### Identification of a crystal with a specified electron affinity among sheets that contain oxygen

From a set of 8 sheets that contain oxygen, a crystal with an electron affinity of 0.928 eV, within 0.100 eV, is to be found by successive PBE+D3 calculations with GPAW. The crystal structures had been relaxed beforehand with PBE+D3(BJ).

The following table lists the candidates together with their band gap, taken from earlier calculations.

| candidate | form | band gap (eV) |
|---|---|---|
| AlHO2 | 3 layers | 4.5 |
| Li2TeO3 | 2 layers | 3.3 |
| CuAuO4F2 | 2 layers | 1.0 |
| SnO | 3 layers | 0.4 |
| MgZnH4O4 | 3 layers | 2.9 |
| As2O3 | single layer | 4.2 |
| SnPbO2 | 4 layers | 0.8 |
| Hg2SiO4 | single layer | 2.8 |

Earlier results for sheets that contain oxygen show that a larger band gap mostly goes with a smaller electron affinity, and this trend is used to guide the choice of candidates. The first candidate, SnO, yields an electron affinity of 3.668 eV. Since this result is too high, a crystal with a larger band gap is selected next: MgZnH4O4, with 2.9 eV, which gives 0.935 eV. The target of 0.928 eV is thus met by this crystal, and no further candidates were examined.